Among 16 crystals of three elements, we look for one whose band gap equals 2.1 eV, within 0.2 eV, calculating one candidate after another with PW91 in Quantum ESPRESSO 7.5. A relaxation with PBEsol precedes these calculations and supplies the crystal structures.

The following table gives the mean atomic mass of the candidates, known before the search.

```json
[
  {"candidate": "HfSi5N8 (I-4)", "mean atomic mass (u)": 31},
  {"candidate": "Hf5Nb3C8 (P4mm)", "mean atomic mass (u)": 79},
  {"candidate": "In4Sb3P (P-43m)", "mean atomic mass (u)": 107},
  {"candidate": "ZrHfO4 (Pban)", "mean atomic mass (u)": 56},
  {"candidate": "TiCdAs2 (R3m)", "mean atomic mass (u)": 78},
  {"candidate": "AlInO3 (P6_3/mmc)", "mean atomic mass (u)": 38},
  {"candidate": "Al5As3P2 (Imm2)", "mean atomic mass (u)": 42},
  {"candidate": "ScBN2 (P3m1)", "mean atomic mass (u)": 21},
  {"candidate": "TaNbB2 (Cc)", "mean atomic mass (u)": 74},
  {"candidate": "LiNbO3 (R3c)", "mean atomic mass (u)": 30},
  {"candidate": "Ta3CN2 (Imm2)", "mean atomic mass (u)": 97},
  {"candidate": "Li2CuBr3 (P-3m1)", "mean atomic mass (u)": 53},
  {"candidate": "TiSi2O6 (C222)", "mean atomic mass (u)": 22},
  {"candidate": "MgCuP (P6_3/mmc)", "mean atomic mass (u)": 40},
  {"candidate": "Ti4AlN3 (P6_3/mmc)", "mean atomic mass (u)": 33},
  {"candidate": "ScInN2 (R3m)", "mean atomic mass (u)": 47}
]
```

The choice follows a trend in earlier results for crystals of three elements: where the mean atomic mass is higher, the band gap is mostly smaller.

A calculation on ScInN2 opens the search and returns 1.3 eV. Since the value is too low, the next choice is Ti4AlN3, with a lower mean atomic mass of 33 u. The calculation returns 0.0 eV. The result for Ti4AlN3 increases the distance to the target, against expectation from its mean atomic mass. The search proceeds with other candidates. To bring the result up toward the target, we choose a lower mean atomic mass: ScBN2 with 21 u, giving 2.0 eV. The search therefore ends with this crystal as the one sought.